## Screening crystals of 5 elements for a target minimum direct gap

Which of these 11 crystals of 5 elements has a minimum direct gap of 1.5 eV, within 0.2 eV? The minimum direct gap is calculated with rSCAN in GPAW 26.7.0, one candidate at a time. All calculations start from structures that had already been relaxed with r2SCAN.

The table below gives the known mean atomic mass for each candidate.

```
candidate,structure,mean atomic mass (u)
ZnCuAgSiS4,I-4,49.1
KBaNbSnO6,F-43m,48.4
Hf4Ti2SiGeO16,P-4m2,48.6
CaZrHfPbO6,F-43m,61.3
ZnCuAgGeS4,I-4,54.7
LaYScAlO6,R3,39.6
Mg2Cd2Te2SeS,Pmm2,80.0
ZnCuAgSnS4,I-4,60.5
KBaHfNbO6,F-43m,54.4
RbSrCO3F,P-6m2,36.0
SrCaZrHfO6,F-43m,49.3
```

Earlier results for crystals of 5 elements show that those with a higher mean atomic mass mostly have a smaller minimum direct gap, which helps guide the choice.

The first candidate is Hf4Ti2SiGeO16, and its minimum direct gap comes out as 4.3 eV. That is too high, so the next candidate has a higher mean atomic mass: CaZrHfPbO6, with 61.3 u. It gives 3.7 eV. That is above the target. Next comes Mg2Cd2Te2SeS, with a higher mean atomic mass of 80.0 u, and it gives 1.6 eV. That is close enough to 1.5 eV, which makes this the crystal the search was after.